Finding the biaxial strain in the (10-10) plane that gives CsAu3O2 (P-3m1) the mean nearest-neighbour distance I want

Which biaxial strain in the (10-10) plane brings the mean nearest-neighbour distance of CsAu3O2 (P-3m1) to 2.348 Å, within 0.001 Å, can be answered with PBE calculations in VASP, and that is what was done here. Runs are only possible at -2.25, -1.5, -0.75 and 0 %, so the answer has to come from one of those settings.

The search begins at 0 %, which gives 2.355 Å. At this point the result is too high. We know that stretching a crystal usually moves its atoms apart, so the search moves to -0.75 %, and that run gives 2.348 Å. The result is within the tolerance, which ends the search after two runs.